The question is at which biaxial strain in the (001) plane the band gap of GeSiC2 (P-4m2) reaches 2.337 eV, within 0.010 eV. Calculations with HSE06@PBE in GPAW answer it. All structures had already been relaxed with PBE. This is a different method from the one used for the values. Runs can be carried out at -2.25, -1.5, -0.75 and 0 % and at no other settings.

The search starts at −2.25 %. The result is 2.152 eV. The first run was made at a setting at one end of the range, and its value was too low, so only settings on one side remain. The next run therefore uses −1.5 %, which gives 2.228 eV. The last two runs define a straight line. That line meets the target at about −0.42 %. The next run is at the nearest available setting, −0.75 %, and gives 2.298 eV. A straight line through the two latest runs suggests about −0.33 %. The run is made at 0 %, the closest available setting. It gives 2.365 eV. The settings −0.75 % and 0 % are neighbours. The target of 2.337 eV lies between their results. Neither result is within the tolerance. The closer one comes from 0 %, with 2.365 eV. A straight line between the two results reaches the target at about −0.31 %.

The table below gives each run in turn. The sequence matches the order of the work.

```
strain (%)  band gap (eV)
−2.25               2.152
−1.5                2.228
−0.75               2.298
0                   2.365
```